This search fixes the biaxial strain in the (001) plane for which Zr2HfCo6Si6 (C2/m) reaches an in-plane stress of -6.6 GPa, give or take 0.6 GPa. Calculations: PBEsol, VASP 6.6.1. The setup allows runs at -1.6, -0.8, +0.8 and +1.6 % and at no other settings.

We begin with +0.8 %, which yields 3.1 GPa. We know that more stretching needs more tensile stress. With the value too high, the next setting is -1.6 %, and it returns -7.0 GPa. That lies close enough to -6.6 GPa, and the search ends after two runs. Interpolation between the runs gives about -1.505 % for exactly -6.6 GPa.